The question here is at which pressure the lattice parameter a of Mo2C (Pbcn) reaches 4.753 Å, within 0.002 Å. We answer it with PBE calculations in SIESTA. The list of possible settings is short: 0, 2.5, 5 and 7.5 GPa. Nothing outside that list can be run.

A first run at 7.5 GPa gives 4.718 Å. The value so far is too low. We know that pressure usually shortens the lattice parameters, so the next setting should be on the side this points to. That is 2.5 GPa, and it gives 4.741 Å.

A straight line through the two most recent points crosses the target at about -0.1 GPa. Running at the nearest setting, 0 GPa, gives 4.753 Å. This is close enough to 4.753 Å, and we can stop after three runs.